Using Quantum ESPRESSO and PBE, the density of states near the Fermi level of 14 films that contain nickel is calculated candidate by candidate until one reaches 1.387 states/eV per atom within 0.050 states/eV per atom.

Before starting, we collect the mean nearest-neighbour distance of each candidate from earlier calculations in a table.

```json
[
  {"candidate": "LiGaNi2P2(100)", "crystal structure": "–", "film": "8 Å, Ga at the surface", "mean nearest-neighbour distance (Å)": 2.361},
  {"candidate": "NiIrSi2(010)", "crystal structure": "Pmc2_1", "film": "6.0 Å", "mean nearest-neighbour distance (Å)": 2.300},
  {"candidate": "NiCu(110)", "crystal structure": "CsCl type", "film": "4.0 Å", "mean nearest-neighbour distance (Å)": 2.449},
  {"candidate": "NiPtSiGe(010)", "crystal structure": "P2_1/m", "film": "5.3 Å", "mean nearest-neighbour distance (Å)": 2.328},
  {"candidate": "NbNi3(100)", "crystal structure": "I4/mmm", "film": "5.5 Å", "mean nearest-neighbour distance (Å)": 2.508},
  {"candidate": "NiCuIrRu(110)", "crystal structure": "Pmm2", "film": "4.4 Å", "mean nearest-neighbour distance (Å)": 2.530},
  {"candidate": "Co2NiSi6(101)", "crystal structure": "I4/mmm", "film": "14.8 Å", "mean nearest-neighbour distance (Å)": 2.302},
  {"candidate": "YNi(001)", "crystal structure": "Pnma", "film": "11.0 Å", "mean nearest-neighbour distance (Å)": 2.630},
  {"candidate": "FeNi(110)", "crystal structure": "P4/mmm", "film": "7.1 Å", "mean nearest-neighbour distance (Å)": 2.478},
  {"candidate": "Ni3Pt(001)", "crystal structure": "C2/c", "film": "7.3 Å", "mean nearest-neighbour distance (Å)": 2.482},
  {"candidate": "NiSi2(111)", "crystal structure": "fluorite", "film": "15.7 Å", "mean nearest-neighbour distance (Å)": 2.340},
  {"candidate": "NiBi2(001)", "crystal structure": "C2/m", "film": "10.9 Å", "mean nearest-neighbour distance (Å)": 2.660},
  {"candidate": "NiB(001)", "crystal structure": "Cmcm", "film": "7.5 Å", "mean nearest-neighbour distance (Å)": 1.934},
  {"candidate": "Fe3Ni2(110)", "crystal structure": "I4/mmm", "film": "5.3 Å", "mean nearest-neighbour distance (Å)": 2.473}
]
```

Here we rely on earlier results for films that contain nickel, in which a larger mean nearest-neighbour distance mostly goes together with a higher density of states near the Fermi level. To start, we take NbNi3(100), which gives 1.210 states/eV per atom. As the value falls short of the target, the next candidate should have a larger mean nearest-neighbour distance. This is NiCuIrRu(110), at 2.530 Å, which gives 1.381 states/eV per atom. Here we have found the crystal in question, and no further run is needed.